The pressure at which the volume per atom of Ag2PdO2 (Immm) reaches 13.602 Å³ within 0.050 Å³ is sought. It is determined by PBE calculations with VASP. The settings available for runs are limited to 0, 2, 4 and 8 GPa.

A first run is made at 2 GPa, giving 13.874 Å³. It is known that pressure lowers the volume per atom. With the current value too high, 8 GPa was therefore chosen next, and 13.135 Å³ was obtained. From a straight line through the last two results, the target is expected at about 4.2 GPa. The run at 4 GPa, the nearest possible, gives 13.592 Å³. This result lies within the tolerance of the target value, so no further runs were made.